We determine at what strain along [100] under uniaxial stress the band gap of TiO2 (I4_1/amd) comes to 2.016 eV within a tolerance of 0.005 eV. The calculations are carried out with PBEsol in CP2K 2026.2. Runs are available at -0.75, 0, +0.75 and +1.5 % and at no other setting.

At -0.75 %, the starting point of the search, the result is 2.109 eV.

With the first run placed at the outermost setting and its result above the target, every remaining candidate lies on one side. The next step is 0 %, and it gives 2.072 eV.

Since the previous step was in the right direction but too short, we proceed to +0.75 %, where the result is 2.041 eV.

A linear estimate based on the two latest runs puts the target near +1.35 %. Running at +1.5 %, the nearest available setting, we obtain 2.016 eV.

Since this falls inside the tolerance, the search ends, after four runs in total.